I searched 12 crystals that contain nitrogen for a shear modulus of 148.7 GPa, allowing 5.0 GPa either way, calculating one candidate at a time with PET-MAD-S 1.6 in UPET. For reference, this table shows the formation energy of each candidate from earlier calculations.

| candidate | structure | formation energy (eV/atom) |
|---|---|---|
| TaNbN2 | C2 | −1.30 |
| Sc3AlIn2N6 | P3m1 | −1.22 |
| HfNbCN | P-6m2 | −1.08 |
| Hf2VCN2 | Immm | −1.44 |
| In6PN5 | Cm | −0.08 |
| NbMo2N3 | P6_3/mmc | −0.73 |
| Sc3AlN4 | R-3m | −2.00 |
| ScTi2N3 | Immm | −2.07 |
| YGa2InN4 | P2/m | −0.52 |
| Ti3Nb2N5 | R-3m | −1.65 |
| Nb4CN3 | Cmmm | −1.08 |
| CsCd4AsN2 | P4/mmm | 0.21 |

In my earlier results for crystals that contain nitrogen, those with a higher formation energy mostly have a lower shear modulus. I used this to guide the choice, but only within crystals that contain nitrogen.

I calculated Nb4CN3 first. The result was 117.9 GPa. That is too low, so I moved to a crystal with a lower formation energy: Ti3Nb2N5, at −1.65 eV/atom. It gave 126.7 GPa. Too low. I picked Sc3AlN4 next, with a lower formation energy of −2.00 eV/atom, and obtained 163.2 GPa. After three runs, I stopped the search without a match. Judging from the results so far and the rule that guided the search, the wanted crystal should have a formation energy between −2.00 eV/atom and −1.65 eV/atom, but none of the untried candidates lies in that range. The closest result was that of Sc3AlN4, at 163.2 GPa.